### MgHCl (P6_3/mmc): adjusting biaxial strain in the (11-20) plane to reach a set volume per atom

Task: find the biaxial strain in the (11-20) plane at which the volume per atom of MgHCl (P6_3/mmc) reaches 20.524 Å³, within 0.020 Å³. Calculations with PET-OMat-S in UPET 0.3.1 answer this. Runs are possible only at 0, +0.75, +1.5 and +2.25 %.

A first calculation at 0 % returns 20.153 Å³.

So far the result is too low, and stretching a crystal usually gives it more volume. That points to +0.75 %, which gives 20.299 Å³.

Drawing a straight line through the last two results puts the target at about +1.91 %. The run at +2.25 %, the nearest setting, gives 20.521 Å³.

Close enough to 20.524 Å³. The search stops after three runs.